The volume per atom of MgZnIn4O8 (F-43m) as a function of biaxial strain in the (001) plane

Using PET-OMat-S in UPET, we search for the biaxial strain in the (001) plane that gives MgZnIn4O8 (F-43m) a volume per atom of 12.86 Å³, within 0.02 Å³. Only the settings -3, -2, -1 and 0 % were available for the calculations.

The search begins at −2 %, with a result of 13.00 Å³.

The value so far is too high. Since stretching a crystal usually gives it more volume, the next setting should lie on the side that corrects this, so we try −3 %, which gives 12.87 Å³.

The result is within the tolerance, so the search is complete after two runs in total.